Using UPET with PET-OMAD-S, we search for the biaxial strain in the (100) plane at which the strain normal to the plane of GaInSb2 (Cm) equals 0.65 % to within 0.10 %. For this question, results are available only for -2.4, -1.2, +1.2 and +2.4 %.

We begin at −2.4 %, which gives 1.49 %. The result is too high. Physics helps with the next choice here: a crystal that is stretched in a plane usually gets thinner across it. Following this, we move to −1.2 %, which gives 0.70 %. With this, the target of 0.65 % is met within the tolerance, and we stop.